# NbB2 (P6/mmm): finding the pressure that gives a target density

The question addressed by these SevenNet-l3i5 calculations in SevenNet 0.13.0 is at which pressure the density of NbB2 (P6/mmm) equals 6.888 g/cm³, within a tolerance of 0.007 g/cm³. Runs can be performed at 0, 2, 4 and 6 GPa, and at no settings in between.

At 0 GPa, the first calculation gives a value of 6.755 g/cm³. At this point the result is too low. It is known that pressure raises the density. This points the search toward 4 GPa, where the value is 6.845 g/cm³. From the last two runs, a linear estimate puts the target at about 5.9 GPa. The closest setting available is 6 GPa, and there the result is 6.889 g/cm³. This meets the target of 6.888 g/cm³ within the tolerance, so the search stops after three runs.